**Tuning the maximum zone-centre phonon frequency without LO shift of Si3C (R3m) by strain along [0001] under uniaxial stress**

At what strain along [0001] under uniaxial stress does Si3C (R3m) have a maximum zone-centre phonon frequency without LO shift of 744.63 cm⁻¹, to within 2.00 cm⁻¹? I find out with calculations in UPET 0.3.1, using PET-OMAD-S. Calculations can be done at -3, -2, -1 and 0 % and at no other settings.

The run at -3 % comes first and gives 754.68 cm⁻¹. The first run used a setting at one end of the available range, and its result was too high. Only the settings on one side of it are left, so I run -1 % next. It gives 733.49 cm⁻¹. From the last two runs, a straight line points to about -2.1 %. At -2 %, the nearest available setting, the result is 743.72 cm⁻¹. This result lies close enough to 744.63 cm⁻¹, and the search ends after three runs.